# Searching among crystals of space group Pmn2_1 for a wanted maximum zone-centre phonon frequency without LO shift

In this part I wanted to find out which of 13 crystals of space group Pmn2_1 has a maximum zone-centre phonon frequency without LO shift of 448 cm⁻¹, within 8 cm⁻¹. I calculated the maximum zone-centre phonon frequency without LO shift for one candidate at a time with SevenNet-l3i5 in SevenNet.

Earlier calculations give the mean nearest-neighbour distance for every candidate. I list them below.

```
candidate  mean nearest-neighbour distance (Å)
MnCdS2                                   2.451
NiIrSiGe                                 2.420
Pd2SiGe                                  2.508
GaAgHg2S4                                2.417
Zn2GaAgS4                                2.347
GaAlSb2                                  2.679
Ni2SiGe                                  2.328
NiPdGe2                                  2.432
Cu2HgSiO4                                1.819
Ir2SiGe                                  2.474
Si2Ge3Sn                                 2.446
CdCu2SiS4                                2.247
Pt2SiGe                                  2.508
```

Earlier results for crystals of space group Pmn2_1 show that those with a larger mean nearest-neighbour distance mostly have a lower maximum zone-centre phonon frequency without LO shift. I used this to guide my choice.

1. I began the search with GaAlSb2 and obtained 277 cm⁻¹.
2. To bring the result up, I went to MnCdS2, which has a smaller mean nearest-neighbour distance (2.451 Å). Its result was 286 cm⁻¹.
3. Because the result was too low, I looked for a smaller mean nearest-neighbour distance and chose CdCu2SiS4 at 2.247 Å. I got 487 cm⁻¹.
4. Using the last two results for a linear estimate, I expected the target at a mean nearest-neighbour distance of about 2.287 Å. Among the remaining crystals, Ni2SiGe with 2.328 Å was the nearest, and its result was 350 cm⁻¹.

In the end, the search gave no crystal in the range I needed. My results and the search rule placed the wanted mean nearest-neighbour distance between 2.247 Å and 2.328 Å, and none of the candidates still open to me has a value there. The nearest result I obtained belongs to CdCu2SiS4, with 487 cm⁻¹.